# Finding a crystal with a set band gap among crystals that contain lead

Which of these 9 crystals that contain lead has a band gap of 1.08 eV, to within 0.07 eV? We work through them one at a time with PBE in FLEUR MaX-R8.1. Keep in mind that the geometries were taken from a PBEsol relaxation done beforehand. Below is the mean atomic mass of each candidate, known before the search starts.

| candidate | structure | mean atomic mass (u) |
|---|---|---|
| SiPb | CsCl type | 117.6 |
| Hg5PbSe4S2 | Cm | 132.5 |
| LaNbPb2O6 | Fm-3m | 74.2 |
| Hf2SnPbO6 | P4/mmm | 77.9 |
| SnPbTeS | R3m | 121.4 |
| La2MgPb | P6_3/mmc | 127.3 |
| PbHF | half-Heusler | 75.7 |
| LiSnPb | P6_3/mmc | 110.9 |
| BaTi2PbS6 | P4/mmm | 63.3 |

Earlier results tell us that for crystals that contain lead, the band gap is mostly smaller when the mean atomic mass is higher. That guides the choice here.

We start with Hf2SnPbO6, which gives 2.06 eV.

To bring the value down we choose a higher mean atomic mass: SiPb has 117.6 u and gives 0.00 eV.

The result is below the target. We move to a lower mean atomic mass and pick LiSnPb (110.9 u), which gives 0.00 eV.

No crystal was found in this search. The rule we followed, read together with the values calculated so far, puts the mean atomic mass of the wanted crystal between 77.9 u and 110.9 u. We have no untried candidate in that interval, so the search stops. Of everything computed, Hf2SnPbO6 came nearest, with 2.06 eV.